Among 14 crystals of space group I-42d, the workflow searches for one with a density of 5.81 g/cm³ within 0.10 g/cm³. The density is obtained from PET-MAD-S 1.6 calculations in UPET, one candidate at a time. The candidates are listed below together with their mean atomic mass, which does not need to be calculated.

```
candidate	mean atomic mass (u)
GaAgTe2	108
CdSiP2	51
AlCuTe2	86
AgInTe2	119
SiPbC2	65
MgGeAs2	62
AlAgTe2	98
La2CdSe4	101
CaLa2Te4	118
Zr2SiN4	38
KGaTe2	91
GaAuTe2	130
ScAgS2	54
CdGeP2	62
```

Previous results for crystals of space group I-42d point to a common trend, in which candidates with a higher mean atomic mass mostly have a higher density. This trend is used to pick the next candidate.

The first calculation is for GaAuTe2. Its density comes out as 7.21 g/cm³.

The last result exceeds the target, so AlAgTe2 is calculated next, with a lower mean atomic mass of 98 u. It gives 5.28 g/cm³.

By a straight line through the two latest results, the target lies near a mean atomic mass of 107 u. So next is GaAgTe2, at 108 u: 5.84 g/cm³.

With this result inside the tolerance, the crystal is identified, and the workflow stops after three runs.